At what biaxial strain in the (0001) plane does the mean nearest-neighbour distance of Al2O3 (R-3c) come to 1.8257 Å, within a tolerance of 0.0010 Å? Calculations with rigid-ion Morse in LAMMPS are used to find out. Calculations for this entry are available only at 0, +0.75, +1.5 and +2.25 %.

Starting at +1.5 %, the calculation gives 1.8302 Å.

Given that stretching a crystal usually moves its atoms apart, a result that is too high calls for a move toward +0.75 %. The run there gives 1.8232 Å.

No available setting reaches the target of 1.8257 Å within the tolerance. It falls between the results of the neighbours +0.75 % and +1.5 %, of which +0.75 %, with 1.8232 Å, is the closer. Joining the two results with a straight line puts the target at approximately +1.02 %.